To find the thickness of a film with (11-20) faces at which Cd2Hg2Te3Se (P3m1) has a minimum direct gap of 1.042 eV within 0.050 eV, runs at several settings are calculated with PBEsol in Quantum ESPRESSO. Calculations are available only at 4.5, 6.8, 9.1 and 11.3 Å.

Starting at 6.8 Å, the result is 1.312 eV. The value is too high, and a single run does not tell which direction to take, so a second run follows at 4.5 Å, giving 1.767 eV. That moved away from the target. The next run therefore goes to the other side, at 9.1 Å, and gives 1.040 eV. This meets the target of 1.042 eV within the tolerance, which ends the search.